MoP (WC type): adjusting pressure to reach a prescribed product of resistivity and mean free path

This search seeks the pressure for which MoP (WC type) has a product of resistivity and mean free path of 10.912 ×10⁻¹⁶ Ω m², with a tolerance of 0.006 ×10⁻¹⁶ Ω m². Each run is a PBEsol calculation performed in VASP 6.6.1. Within this study, a crystal can be evaluated at 0, 1.5, 3 and 4.5 GPa only.

At 0 GPa, the initial calculation yields 11.029 ×10⁻¹⁶ Ω m². The first run used the extreme setting, and the value it gave is too high. Only settings on one side of the range remain, so 1.5 GPa is tried next. It gives 10.994 ×10⁻¹⁶ Ω m². Drawing a straight line through the two most recent points, one expects the target at roughly 5.0 GPa. The run at 4.5 GPa, the nearest available setting, gives 10.913 ×10⁻¹⁶ Ω m². This value satisfies the tolerance, and the search therefore ends.